## Screening crystals of space group I4/m that contain oxygen for a target mean nearest-neighbour distance

Among 12 crystals of space group I4/m that contain oxygen, a crystal is sought whose mean nearest-neighbour distance equals 2.006 Å to within 0.007 Å. Candidates are calculated one after the other with PET-OMat-S in UPET.

For all candidates, the mean atomic mass is available beforehand. The values are as follows.

\begin{tabular}{lr}
\hline
candidate & mean atomic mass (u) \\
\hline
Sr2PdTeO6 & 51 \\
Sr2NiTeO6 & 46 \\
Ba2WPbO6 & 76 \\
Sr2CoReO6 & 52 \\
Sr2NiReO6 & 52 \\
Sr2PtTeO6 & 59 \\
Ca2TaSbO6 & 48 \\
Sr2MnTeO6 & 45 \\
La2AlRuO6 & 50 \\
Ba2CaWO6 & 59 \\
Ca2VAsO6 & 30 \\
Sr2CoIrO6 & 52 \\
\hline
\end{tabular}

The choice is guided by earlier results for crystals of space group I4/m that contain oxygen, in which those with a higher mean atomic mass mostly also have a larger mean nearest-neighbour distance.

1. The search begins with Ba2CaWO6, which gives 2.172 Å.
2. With the value too high, Ca2VAsO6 is chosen next for its lower mean atomic mass of 30 u. Its result is 1.992 Å.
3. Since the value is too low, a candidate with a higher mean atomic mass follows, namely Sr2MnTeO6 with 45 u. The calculation gives 2.111 Å.

The search ends here without a match. Taken together with the guiding rule, the results so far place the mean atomic mass of the wanted crystal between 30 u and 45 u, yet none of the untried candidates falls in this interval. The closest result, obtained after three runs, was that of Ca2VAsO6, at 1.992 Å.